The formation energy of crystals that contain cadmium: a screening for a target value

We seek a crystal with a formation energy of -1.801 eV/atom, within 0.040 eV/atom, among 15 crystals that contain cadmium. Each candidate is calculated in turn with optB88-vdW, using CP2K.

For each candidate the mean atomic mass is known in advance, as listed below.

| candidate | mean atomic mass (u) |
|---|---|
| CdSnSb2 (I-42d) | 119 |
| Cd6TeSeS4 (Cm) | 84 |
| Cd3TeS2 (C2/m) | 88 |
| Cd5Hg2Te6Se (Imm2) | 129 |
| Zn3CdSeS3 (P3m1) | 60 |
| CdPbS2 (P4/mmm) | 96 |
| LaCd2Ru2B (P4/mmm) | 96 |
| Cd3PbS4 (R3m) | 84 |
| CdSiAs2 (I-42d) | 73 |
| Cd3Pt2Sn (R3m) | 141 |
| Zn2Cd2SeS3 (Cm) | 66 |
| Ca2CdSnCl8 (P4mm) | 50 |
| GaCd2AgSe4 (I-42m) | 90 |
| CdSnS2 (P-6m2) | 74 |
| CdGe2Cl6 (P-3m1) | 52 |

The choice among candidates rests on a trend seen earlier for crystals that contain cadmium. There, a higher formation energy mostly accompanies a higher mean atomic mass. The calculation begins with CdSnS2 and yields -0.441 eV/atom. The target lies below this value. The next crystal should have a lower mean atomic mass, and Ca2CdSnCl8, at 50 u, is chosen. Its result is -1.806 eV/atom. This crystal meets the target of -1.801 eV/atom within the tolerance. Two runs were needed in total.